**A search over the pressure for a target band gap in ScAlGa2O6 (Cm)**

The question here is at which pressure the band gap of ScAlGa2O6 (Cm) reaches 3.21 eV, within 0.03 eV. Calculations with PBE in GPAW answer it. Keep in mind that we can only run the calculations at 0, 2.5, 5 and 10 GPa, so the answer has to be one of those settings.

Starting at 0 GPa, the value is 2.64 eV. Starting at an extreme setting has a useful consequence here: the value was too low, so every remaining candidate lies on the same side. The next run used 5 GPa and returned 2.96 eV. If the value changed linearly, the target would be reached near 8.9 GPa. So the next run is at 10 GPa, the nearest setting available, giving 3.20 eV. This is close enough to the target of 3.21 eV, and the search ends after three runs.

Here are the same runs again as a table, in the order they were done.

| pressure (GPa) | band gap (eV) |
|---|---|
| 0 | 2.64 |
| 5 | 2.96 |
| 10 | 3.20 |